The question here is at which biaxial strain in the (0001) plane the mean nearest-neighbour distance of Co7NiSi8 (R3) comes within 0.0010 Å of 2.3225 Å. I answered it with PET-OMat-S calculations in UPET 0.3.1. I can only run the calculation at the following settings: -1.5, -0.75, 0, +0.75 and +1.5 %.

The first run, at 0 %, gives 2.3117 Å. So far the value is too low. Since stretching a crystal usually moves its atoms apart, I moved to +0.75 %, which gives 2.3167 Å.

A straight line through the two latest runs points to about +1.62 %. The nearest available setting is +1.5 %, where I obtained 2.3218 Å. That result lies close enough to the target of 2.3225 Å, and the search stops after three runs.